# Controlling the mean nearest-neighbour distance of WMo (Cmm2) by biaxial strain in the (001) plane

For WMo (Cmm2), we seek the biaxial strain in the (001) plane at which the mean nearest-neighbour distance comes to 2.712 Å within 0.001 Å, using WC calculations in SIESTA 5.4.2. Calculations are available only at 0, +1, +2 and +3 %, so the answer must be chosen from these settings.

Starting at 0 % gives 2.728 Å. The value from the first run, made at a limiting setting, exceeds the target. The search therefore continues on the only side left, where +2 % gives 2.713 Å. This meets the target of 2.712 Å within the tolerance, and no further runs are needed.